Mean nearest-neighbour distance of crystals that contain boron: search for a target value

Among 12 crystals that contain boron, one with a mean nearest-neighbour distance of 2.17 Å, to within 0.03 Å, is sought. Each candidate is calculated in turn with r2SCAN+D3(BJ) in GPAW 26.7.0.

The candidates and their known mean atomic masses are:

| candidate | structure | mean atomic mass (u) |
|---|---|---|
| GaBPN | P-6m2 | 31.38 |
| Ga3BP4 | P-43m | 42.98 |
| AlB3N4 | Imm2 | 14.43 |
| In2BSb2As | P3m1 | 93.15 |
| GaBP2 | P-4m2 | 35.62 |
| BN | rock salt | 12.41 |
| Al3BAs4 | P-43m | 48.93 |
| InBN2 | R3 | 38.41 |
| AlGaBP3 | P3m1 | 33.41 |
| ScB5N6 | P-62m | 15.25 |
| AlB7P8 | Pmm2 | 21.90 |
| AlB6N7 | Fmm2 | 13.56 |

Earlier data on crystals that contain boron show that the mean nearest-neighbour distance is mostly larger where the mean atomic mass is higher. This holds for crystals that contain boron and directs the search.

AlB3N4 comes first and gives a mean nearest-neighbour distance of 1.49 Å. This is too low, so a crystal with a higher mean atomic mass is next: Ga3BP4, at 42.98 u. It gives 2.16 Å. The search ends with this crystal, which meets the target of 2.17 Å after two runs.